# Searching crystals of space group P-6m2 that contain sulfur for a chosen minimum direct gap

Among 8 crystals of space group P-6m2 that contain sulfur, we look for a minimum direct gap of 0.9 eV, within 0.1 eV. Calculations with r2SCAN in VASP handle one candidate at a time.

The volume per atom of every candidate is known from previous calculations. Here they are.

```json
[
  {"candidate": "La2HfS2N2", "volume per atom (Å³)": 20.22},
  {"candidate": "Ca2SeS", "volume per atom (Å³)": 30.11},
  {"candidate": "Pb4Se3S", "volume per atom (Å³)": 35.16},
  {"candidate": "Lu2BeP2S", "volume per atom (Å³)": 23.60},
  {"candidate": "Sc2GaInS6", "volume per atom (Å³)": 22.04},
  {"candidate": "Y2Te2S", "volume per atom (Å³)": 34.01},
  {"candidate": "Ba2Li2CS", "volume per atom (Å³)": 21.93},
  {"candidate": "HgPb5S6", "volume per atom (Å³)": 31.29}
]
```

Among crystals of space group P-6m2 that contain sulfur, a larger volume per atom usually goes with a larger minimum direct gap. The search uses this as a guide.

1. First up is Y2Te2S, with a result of 1.8 eV.
2. The result is too high. The next pick is Ca2SeS, with a smaller volume per atom of 30.11 Å³. It returns 3.3 eV.
3. Against expectation, the result for Ca2SeS drifts away from the target. So the volume per atom is only part of the picture. The search carries on. Being above the target, this calls for a smaller volume per atom. The next candidate is therefore La2HfS2N2, whose volume per atom of 20.22 Å³ leads to 0.4 eV.
4. A straight line through the last two results puts the target at a volume per atom of about 21.93 Å³. Of the candidates left, Ba2Li2CS comes nearest, at 21.93 Å³. It gives 0.9 eV.

This crystal matches 0.9 eV closely enough. The search is over.